**The maximum zone-centre phonon frequency without LO shift of crystals of three elements and the search for a given value**

I searched 12 crystals of three elements for a maximum zone-centre phonon frequency without LO shift of 271.1 cm⁻¹, allowing 30.0 cm⁻¹. The calculations were made with SevenNet-0+D3(BJ) in SevenNet 0.13.0, one candidate after another.

The table below lists the volume per atom of each candidate, as known from earlier calculations.

| candidate | structure | volume per atom (Å³) |
|---|---|---|
| Hg4TeSe3 | P3m1 | 31.0 |
| LaScO3 | P3m1 | 13.8 |
| HgCdTe2 | P-4m2 | 35.0 |
| MnCdS2 | R3m | 23.1 |
| HfGeO4 | P6_3mc | 25.5 |
| LiBiO3 | R-3 | 12.5 |
| Bi3SbSe6 | R3m | 27.8 |
| GaInSe2 | R3m | 27.3 |
| Sc2CdO4 | spinel | 13.1 |
| NbAlO4 | P-4m2 | 9.8 |
| SnSiO4 | I4_1md | 10.1 |
| KNbO3 | cubic perovskite | 13.1 |

Earlier results for crystals of three elements show that those with a larger volume per atom mostly have a lower maximum zone-centre phonon frequency without LO shift. I used this to guide the choice of candidates.

The search began with HgCdTe2, which gave 145.2 cm⁻¹.

That is too low, so I took a crystal with a smaller volume per atom next: Hg4TeSe3, with a volume per atom of 31.0 Å³. It gave 167.0 cm⁻¹.

The last two results, taken on a straight line, point to a volume per atom of about 11.9 Å³. With 12.5 Å³, LiBiO3 comes nearest of the remaining candidates, and its result was 538.2 cm⁻¹.

On a straight line through the two latest results, the target corresponds to a volume per atom of about 25.8 Å³. Among the remaining crystals, HfGeO4 is closest at 25.5 Å³. It gave 1023.4 cm⁻¹.

This went against the rule of thumb: with HfGeO4, the value moved further from the target. Evidently the volume per atom is not the only factor, and I continued. To bring the value down, the next crystal needed a larger volume per atom. I took Bi3SbSe6, with 27.8 Å³, and the result was 176.3 cm⁻¹.

From a linear estimate through the last two results, a volume per atom of about 27.5 Å³ would be needed. The nearest candidate left was GaInSe2, at 27.3 Å³, giving 254.2 cm⁻¹.

This crystal is therefore the one sought, found after six runs.